# A worked search: matching a target maximum atomic spin moment among crystals that contain oxygen

The task is to pick, from 11 crystals that contain oxygen, the one whose maximum atomic spin moment is 1.3 μB within 0.1 μB. We work through the candidates one by one, using PBE in GPAW. From earlier calculations, we already know the mean nearest-neighbour distance of each candidate. They are listed here.

| candidate | structure | mean nearest-neighbour distance (Å) |
|---|---|---|
| MnH4BrClO2 | Cm | 1.41 |
| V2MnO6 | C2/m | 1.76 |
| FeI3O9 | P6_3 | 1.89 |
| KTiTeO | Pmm2 | 2.35 |
| VSnO4 | I4_1md | 1.97 |
| Na2CuO2 | Immm | 2.13 |
| CaTaFePbO6 | F-43m | 2.16 |
| SrCaRu2O6 | I-42m | 2.09 |
| Ba2MgIrO6 | Fm-3m | 2.16 |
| ScCrO3 | R32 | 2.03 |
| TiCrO3 | R32 | 1.99 |

For crystals that contain oxygen, earlier results suggest that a larger mean nearest-neighbour distance usually goes with a smaller maximum atomic spin moment. This helps us decide which candidate to try.

The first candidate is Na2CuO2, and its maximum atomic spin moment comes out as 0.5 μB.

The result is below the target. Following the rule of thumb, we move to a smaller mean nearest-neighbour distance and choose TiCrO3 (1.99 Å), which gives 2.4 μB.

A linear estimate from the last two results suggests a mean nearest-neighbour distance of about 2.07 Å. Among the crystals still left, SrCaRu2O6 is nearest, at 2.09 Å. Its result is 1.3 μB.

This is within the tolerance of the target, so this crystal is the one we were looking for.